Calculations with PET-OMat-S in UPET 0.3.1, one candidate at a time, look for a longitudinal speed of sound of 3.2 km/s within 0.2 km/s among 14 crystals of space group Cmcm.

Known mean nearest-neighbour distances of the candidates, taken from earlier calculations, are listed below.

```json
[
  {"candidate": "LaGa2Co", "mean nearest-neighbour distance (Å)": 2.623},
  {"candidate": "CoRh", "mean nearest-neighbour distance (Å)": 2.453},
  {"candidate": "Fe2CoNi", "mean nearest-neighbour distance (Å)": 2.427},
  {"candidate": "Si3Ge", "mean nearest-neighbour distance (Å)": 2.385},
  {"candidate": "K4Bi3", "mean nearest-neighbour distance (Å)": 3.434},
  {"candidate": "Ni2AuSn", "mean nearest-neighbour distance (Å)": 2.622},
  {"candidate": "Ti3CN2", "mean nearest-neighbour distance (Å)": 2.124},
  {"candidate": "ScZrHf2N", "mean nearest-neighbour distance (Å)": 2.390},
  {"candidate": "CoHS2", "mean nearest-neighbour distance (Å)": 1.942},
  {"candidate": "Na9Ga4", "mean nearest-neighbour distance (Å)": 2.974},
  {"candidate": "Co3SiGe", "mean nearest-neighbour distance (Å)": 2.316},
  {"candidate": "MgCdCuO3", "mean nearest-neighbour distance (Å)": 2.028},
  {"candidate": "CrHSe2", "mean nearest-neighbour distance (Å)": 2.150},
  {"candidate": "ThAl", "mean nearest-neighbour distance (Å)": 2.923}
]
```

In earlier results for crystals of space group Cmcm, mean nearest-neighbour distances and longitudinal speeds of sound mostly move in opposite directions: a larger mean nearest-neighbour distance usually means a lower longitudinal speed of sound. This guides the choice.

1. First candidate: Si3Ge, 7.1 km/s.
2. The result is too high, which points to a larger mean nearest-neighbour distance. The next candidate is therefore K4Bi3, with a mean nearest-neighbour distance of 3.434 Å, and it gives 2.3 km/s.
3. Below the target, so a smaller mean nearest-neighbour distance is tried next. Na9Ga4, at 2.974 Å, gives 3.2 km/s.

This crystal is the one looked for, and the search ends here.